The task is to find which of 13 crystals of four elements has a longitudinal speed of sound of 6.452 km/s, within 0.100 km/s. We shall calculate the longitudinal speed of sound with SevenNet-l3i5 in SevenNet, taking one candidate after another.

Here is the volume per atom of each candidate, as found in earlier calculations.

```
candidate            volume per atom (Å³)
ZrHfGe2O8 (C222)                    12.82
Ba2SrZr3O9 (P-3m1)                  15.20
ScInSi2O7 (C2)                      12.14
Mn4Hg2TeSe5 (P3m1)                  28.50
Cu2Ir2W3Mo (Pm)                     14.69
Y2VPO8 (I-4m2)                      13.14
LaTiAsO6 (P312)                     12.94
LuScTa2O8 (P2)                      12.34
CaZrAu2Sn2 (R3m)                    24.64
Hf2SiGe3N8 (R-3m)                   11.16
YScTi2O7 (C2)                       14.23
Ba3ZrSn2O9 (P4/mmm)                 14.93
PdPt2RuSi4 (Pm)                     15.03
```

In earlier results for crystals of four elements, the volume per atom and the longitudinal speed of sound mostly move in opposite directions, with a larger volume per atom going with a lower longitudinal speed of sound. This tells us which candidate to pick. The search starts with Ba3ZrSn2O9, for which we obtain 6.327 km/s. Too low. Following the rule of thumb, we move to a smaller volume per atom and try Cu2Ir2W3Mo (14.69 Å³), which gives 4.659 km/s. For Cu2Ir2W3Mo, the result moved away from the target, not towards it. The volume per atom clearly does not tell the whole story, so the search goes on. We are below the target, so we go to Hf2SiGe3N8, whose volume per atom is smaller at 11.16 Å³. This gives 6.408 km/s. This is within the tolerance, so this crystal is the one we were looking for.